This search looked for the biaxial strain in the (0001) plane that brought the mean nearest-neighbour distance of AlBN2 (P3m1) to 1.6509 Å, within 0.0010 Å, using PBEsol calculations in the unnamed plane-wave code. No runs were possible at settings other than -3, -1.5, 0, +1.5 and +3 %.

A first run was made at 0 %, giving 1.6652 Å. The last value was too high. The next setting, −1.5 %, was taken from the side indicated by the fact that stretching a crystal usually moves its atoms apart, and the run gave 1.6583 Å. The straight line through the two latest points met the target at about −3.1 %. At −3 %, the nearest available setting, the result was 1.6515 Å. The result matched the target of 1.6509 Å within the tolerance, and no further runs were made.